Runs with r2SCAN in the unnamed plane-wave code were made to find the pressure at which In4BiSb3 (I4mm) had a change in volume per atom of -1.96 %, within 0.20 %. The workflow allowed runs at 0.5, 1, 1.5 and 2 GPa and at no other settings.

The first run, at 2 GPa, gave -6.33 %. A value that was too low came from the first run, which had used the setting at the end of the range. The search therefore continued with 1 GPa on the only side left, and this run gave -3.65 %. The last two runs, joined by a straight line, pointed to about 0.37 GPa. At 0.5 GPa, the closest available setting, the result was -2.00 %. With the result within the tolerance around the target of -1.96 %, the search was complete after three runs.